## Finding the right biaxial strain in the (0001) plane for a chosen density in SiC (P6_3mc)

At which biaxial strain in the (0001) plane does the density of SiC (P6_3mc) reach 3.210 g/cm³, to within 0.010 g/cm³? Calculations with PBEsol in VASP can answer that. Runs are possible at -3.6, -2.4, -1.2 and 0 %, and at no other settings.

At -2.4 %, the starting point, the result is 3.355 g/cm³.

The result so far is too high, and physics points the way: stretching a crystal usually lowers its density. Moving accordingly to -1.2 % gives 3.283 g/cm³.

By a linear estimate from the last two runs, the target lies near 0.0 %. The run at 0 %, the nearest setting available, gives 3.216 g/cm³.

That meets the target within the tolerance, so no further runs are needed.